Biaxial strain in the (11-20) plane as a handle on the volume per atom of TiMo3N4 (P-6m2)

In this exercise, the biaxial strain in the (11-20) plane is varied until the volume per atom of TiMo3N4 (P-6m2) lies within 0.02 Å³ of 10.23 Å³. The volume per atom is calculated with r2SCAN in VASP. Runs can only be set up at the following settings: 0, +1, +2 and +3 %.

The first run, at 0 %, gives 9.94 Å³.

So far the result is too low, and it is known that stretching a crystal usually gives it more volume. The search therefore continues with +1 % and obtains 10.08 Å³.

The last two runs, joined by a straight line, point to about +2.1 %. At +2 %, the nearest setting available, the result is 10.23 Å³.

The target of 10.23 Å³ is now met within the tolerance, and the search is complete.

Below, each run appears in the order it was made.

| strain (%) | volume per atom (Å³) |
|---|---|
| 0 | 9.94 |
| 1 | 10.08 |
| 2 | 10.23 |